## Selecting from crystals that contain tantalum by formation energy

Find which of 13 crystals that contain tantalum has a formation energy within 0.100 eV/atom of −1.492 eV/atom. Each candidate is calculated in turn, using SevenNet-0 in SevenNet 0.13.0.

From earlier calculations, the mean nearest-neighbour distances of the candidates are as follows.

```
candidate      structure  mean nearest-neighbour distance (Å)
LiTaNbAgO6            R3                               1.9969
Cs3TaNb2O9          Cmmm                               2.2459
KLiTa2O6              R3                               2.0274
TaSb3O8F4           Fmmm                               1.9488
Ta2Cu3Ag            P3m1                               2.7042
TaFe2        cubic Laves                               2.5374
TaCrC2              R-3m                               2.1392
Ta6O13              C2/m                               1.9410
Mg4Ta2Se9          P-3c1                               2.5886
Na3LiTa4O12          R32                               2.0639
LiTaO3              Cmcm                               1.9218
KLi4TaO5             P-1                               2.0152
Sr2TaAlO6         P4/mmm                               2.1021
```

We are guided by earlier results for crystals that contain tantalum: where the mean nearest-neighbour distance is larger, the formation energy is mostly higher as well. The calculation for Ta6O13, taken first, gives −2.695 eV/atom. Too low. We therefore take Cs3TaNb2O9, whose mean nearest-neighbour distance is larger (2.2459 Å), and obtain −2.289 eV/atom. Since the value falls short of the target, we choose a larger mean nearest-neighbour distance: TaFe2 (2.5374 Å), which gives −0.263 eV/atom. Conclusion: the search, which took three runs, did not turn up a suitable crystal. By the guiding rule and the values obtained, the mean nearest-neighbour distance ought to lie between 2.2459 Å and 2.5374 Å. No untried candidate is in that range. The result nearest to it came from Cs3TaNb2O9, at −2.289 eV/atom.